Mean nearest-neighbour distance of Y3Ga2Ir2Sb2 (C2/m) as a function of strain along [001] under uniaxial stress

Target: a mean nearest-neighbour distance of 2.7119 Å ± 0.0005 Å for Y3Ga2Ir2Sb2 (C2/m). Setting varied: strain along [001] under uniaxial stress. Method: SevenNet-0 in SevenNet. Runs are available only at 0, +0.5, +1 and +1.5 %.

At 0 %, the starting point, the result is 2.7045 Å. The last result is too low. Given that stretching a crystal usually moves its atoms apart, the search continues with +0.5 %. The result there is 2.7082 Å. The last two results, joined by a straight line, point to about +1.00 %. We run the nearest available setting, +1 %, and obtain 2.7120 Å. The search is complete after three runs, since this value is within the tolerance.